### Choice of share of Se replaced by Te for a target band gap in Ga2SeS (single layer)

Problem: at which share of Se replaced by Te does the band gap of Ga2SeS (single layer) reach 2.361 eV, within 0.070 eV? Calculations with LDA in GPAW 26.7.0 answer this. Runs can be carried out at 0, 25, 50, 75 and 100 % and at no other setting.

A first calculation at 25 % returns 1.908 eV. The value is too low, and the direction is not yet known. A second run at 0 % gives 2.330 eV. The tolerance is met, so no further run is needed.